We want the biaxial strain in the plane normal to [111] at which CdSe (zinc blende) has a shortest interatomic distance of 2.604 Å, within 0.001 Å. To find it, runs are made with LDA in the unnamed plane-wave code. A run may be requested at -2.5, -2.08, -1.67, -0.83, -0.42, 0, +0.42 and +2.5 %, but not at any other setting.

At 0 %, the starting point, the result is 2.601 Å. The value so far is too low. Since stretching a crystal usually moves its atoms apart, the next setting to try is +2.5 %, which gives 2.610 Å. From the last two runs, a linear estimate places the target near +0.83 %. The run at +0.42 %, the nearest available, yields 2.604 Å. Since this is close enough to 2.604 Å, the search ends at this point.

Below, the runs just described are listed in the order in which they took place.

| strain (%) | shortest distance (Å) |
|---|---|
| 0 | 2.601 |
| 2.5 | 2.610 |
| 0.42 | 2.604 |